# Picking one of the crystals that contain lithium by its formation energy

We search 9 crystals that contain lithium for a formation energy of −1.53 eV/atom, allowing 0.09 eV/atom either way. One candidate at a time, the formation energy is calculated with PBEsol in VASP. Earlier calculations give us a starting point: the mean nearest-neighbour distance of each candidate, shown in the table below.

```
candidate	structure	mean nearest-neighbour distance (Å)
NaLiO2	P3m1	1.89
LiMg4As3	P-6m2	2.65
Li3SbTe4	Cmmm	2.92
LiNbO3	P4/mbm	2.05
Li6In5Cd	P3m1	2.86
Li3NbO8	I-42m	1.67
LiHf2BiO6	R3	2.08
Li2CoCuO4	I-4m2	1.93
Li3PdRu3O8	R-3m	2.05
```

Earlier results show that, for crystals that contain lithium, the formation energy is mostly higher where the mean nearest-neighbour distance is larger. This is the rule we use to pick candidates. The first candidate is NaLiO2, and its formation energy comes out at −1.22 eV/atom. We are too high, which points to a crystal with a smaller mean nearest-neighbour distance. With 1.67 Å, Li3NbO8 fits, and it gives −1.47 eV/atom. So this crystal is the one we were searching for, and we can stop here.